For TaC (rock salt), we look for the biaxial strain in the (001) plane that brings the Fermi velocity to 9.39 ×10⁵ m/s, allowing a tolerance of 0.02 ×10⁵ m/s. Each run is a calculation with PBEsol in VASP 6.6.1. It is worth stating the constraint explicitly: the only settings available for runs are -1.6, -0.8, 0, +0.8 and +1.6 %.

At -1.6 %, the starting point, the result is 9.77 ×10⁵ m/s.

With the first run at one end of the range and its value too high, there is only one direction left to search. -0.8 % comes next and yields 9.69 ×10⁵ m/s.

The straight line through the two most recent results crosses the target close to +2.20 %. So we run at +1.6 %, the nearest setting, and get 9.39 ×10⁵ m/s.

That lies within the tolerance of the target, so the search ends here.